Finding a target density of states near the Fermi level among crystals that contain niobium

Out of 12 crystals that contain niobium, we look for a crystal whose density of states near the Fermi level comes to 0.361 states/eV per atom, allowing 0.050 states/eV per atom. Its density of states near the Fermi level is computed candidate by candidate with r2SCAN+SOC in the unnamed plane-wave code.

Before the search begins, it helps to recall the volume per atom of each candidate, which earlier calculations have already provided. These values are given in the following table.

| candidate | volume per atom (Å³) |
|---|---|
| Nb2V (I4/mmm) | 16.5 |
| TiTaNb2 (Heusler) | 17.7 |
| Nb5Mo3 (P4/mmm) | 17.0 |
| NbMo (CsCl type) | 16.7 |
| Ta2Nb2CN3 (P3m1) | 11.0 |
| NbAl6W (P4/mmm) | 15.3 |
| Nb3In (P4/mmm) | 18.8 |
| Nb2W2CN3 (P3m1) | 10.5 |
| NbC (rock salt) | 11.3 |
| TaNbN2 (Pmm2) | 10.8 |
| Nb2V2CN3 (P3m1) | 9.9 |
| TiNbN2 (Pmm2) | 10.3 |

Since earlier results for crystals that contain niobium show that a larger volume per atom mostly goes with a higher density of states near the Fermi level, the volume per atom of each candidate serves as a guide in choosing which one to try.

The first candidate is Nb3In, and its density of states near the Fermi level comes out as 0.599 states/eV per atom.

That result is too high, so a crystal with a smaller volume per atom comes next: Nb5Mo3, whose volume per atom is 17.0 Å³. It gives 0.815 states/eV per atom.

The result for Nb5Mo3 moved away from the target, against the rule of thumb, so the volume per atom is clearly not all that counts. The search continues nonetheless. Since the value lies above the target, we turn to a crystal with a smaller volume per atom, namely NbAl6W with 15.3 Å³, and obtain 0.395 states/eV per atom.

With that, the search is over, since this crystal matches the target within the tolerance after three runs.